**Finding the biaxial strain in the (001) plane that gives Li2TiSiO5 (P4/nmm) the wanted band gap**

Goal: find the biaxial strain in the (001) plane at which Li2TiSiO5 (P4/nmm) has a band gap of 5.119 eV, give or take 0.006 eV. Method: HSEsol in VASP. Structures: relaxed earlier with PBEsol, then used as they were. Calculations were possible at -0.75, 0, +0.75 and +1.5 %, and at no other settings.

First run at 0 %: 5.157 eV. That's too high, and one run doesn't show which way to go, so the next is at +1.5 %. It gives 5.071 eV. The last two runs, joined by a straight line, hit the target at roughly +0.66 %. +0.75 % is the nearest setting I can use, and it gives 5.117 eV. This one is inside the tolerance, and the search ends with three runs.